Among 12 crystals that contain aluminium, I searched for one whose effective hole mass is 1.23 mₑ to within 0.04 mₑ. Each candidate was calculated separately with LDA in CP2K. Earlier calculations provide the band gap for all candidates. I list them here.

| candidate | structure | band gap (eV) |
|---|---|---|
| Al2GaInSb4 | Pmm2 | 0.5 |
| YAl2N3 | Cmc2_1 | 2.1 |
| AlGa2As3 | I-4m2 | 0.9 |
| Al5InP6 | C222 | 1.5 |
| AlSbO3 | P4mm | 1.0 |
| AlSb | wurtzite | 1.1 |
| Zn3Al3Sb2AsSe3 | Cm | 0.5 |
| ScAlN2 | P-6m2 | 1.6 |
| YAl2GaN4 | P-42m | 2.0 |
| AlGa4As3P2 | Cm | 1.2 |
| Y3AlInN5 | R3m | 0.9 |
| AlGaCdTe4 | I-4 | 1.3 |

Earlier results for crystals that contain aluminium show that those with a larger band gap mostly have a larger effective hole mass. I use this to guide the choice.

I began with Al2GaInSb4, whose effective hole mass I calculated as 0.10 mₑ. The result is below the target. Next came ScAlN2, with a larger band gap of 1.6 eV, which gave 0.40 mₑ. To bring the value up, I picked YAl2N3, with a larger band gap (2.1 eV), and got 1.25 mₑ. This is the crystal the search was meant to find, and no further candidates need checking.